We have 14 films with (111) faces and want one whose work function is 3.7 eV, give or take 0.1 eV. The work function is calculated with VASP 6.6.1 at the LDA level, one crystal at a time. Before we begin, it helps to look at the mean nearest-neighbour distance of each candidate, known from earlier calculations.

| candidate | crystal structure | film | mean nearest-neighbour distance (Å) |
|---|---|---|---|
| Ru(111) | – | 13 Å, Ru at the surface | 2.603 |
| Ni5Ru2(111) | – | 14 Å, Ru at the surface | 2.422 |
| Fe2Ni5(111) | – | 14 Å, Fe at the surface | 2.419 |
| Au3Pt2(111) | – | 12 Å, Pt at the surface | 2.808 |
| Al2In4Au3(111) | – | 11 Å, Al at the surface | 2.766 |
| LuIn3(111) | Cu3Au type | 5.2 Å | 2.976 |
| Cu2Au3(111) | – | 12 Å, Cu at the surface | 2.636 |
| RhRu2(111) | – | 13 Å, Rh at the surface | 2.615 |
| Au(111) | fcc | 11.7 Å | 2.860 |
| Mg9CdAg2(111) | – | 8 Å, Ag at the surface | 2.984 |
| Ni(111) | fcc | 17.8 Å | 2.413 |
| LuYMg6(111) | – | 10 Å, Y at the surface | 3.100 |
| LiLuMg6(111) | – | 10 Å, Li at the surface | 3.053 |
| InPd3(111) | Cu3Au type | 4.5 Å | 2.720 |

We can use earlier results for films with (111) faces here: those with a larger mean nearest-neighbour distance mostly have a smaller work function, so this guides the choice. We begin with RhRu2(111), which gives a work function of 5.3 eV. The result is above the target, so the next candidate should have a larger mean nearest-neighbour distance. We choose LuYMg6(111), with 3.100 Å, and get 3.7 eV. This lies within the tolerance, so we have found our crystal after two runs.